Determination of the biaxial strain in the (001) plane that gave Pt4Si3Ge (Cmc2_1) the wanted density

At which biaxial strain in the (001) plane does the density of Pt4Si3Ge (Cmc2_1) come to 12.86 g/cm³, within 0.01 g/cm³? PBEsol calculations in GPAW 26.7.0 were used to find out. Runs were restricted to -1, -0.5, 0, +0.5 and +1 %.

Run one was done at 0 % and gave 12.74 g/cm³.

It was known that stretching a crystal usually lowers its density. As the current value was too low, the search moved to -0.5 %, which gave 12.80 g/cm³.

A straight-line estimate through the last two results gave roughly -1.00 %. Rounded to the nearest available setting, -1 %, this yielded 12.86 g/cm³.

That value lay within the tolerance, and the search was closed.